The aim is to find, among 12 crystals of space group Cm, a crystal whose band gap is within 0.2 eV of 1.4 eV. Each candidate is calculated in turn with revPBE in Quantum ESPRESSO. All crystal structures were relaxed beforehand with PBE.

Each candidate's mean atomic mass, already known, is listed in the table.

| candidate | mean atomic mass (u) |
|---|---|
| LuAlGa2O6 | 44 |
| Ni3Sn3Bi | 106 |
| In2B2SbN3 | 52 |
| Cd3TeSeS | 96 |
| Y2SiGeO7 | 36 |
| Ni3Sn3Sb | 93 |
| GaIn5As5P | 87 |
| La2SiGeO7 | 45 |
| GaIn5Sb2As3P | 95 |
| Si5SnC6 | 28 |
| AlGa2InO6 | 38 |
| LuGa3O6 | 48 |

The choice uses the trend found earlier for crystals of space group Cm: a higher mean atomic mass mostly comes with a smaller band gap. We start with Ni3Sn3Bi, whose band gap comes out as 0.0 eV. Too low. The next candidate has a lower mean atomic mass: GaIn5As5P, at 87 u, gives 0.0 eV. Since the result is too low, we turn to a lower mean atomic mass and take In2B2SbN3 (52 u). It gives 0.0 eV. Being too low, the result calls for a lower mean atomic mass. Si5SnC6, with 28 u, gives 1.4 eV. This is the crystal sought, and the search ends.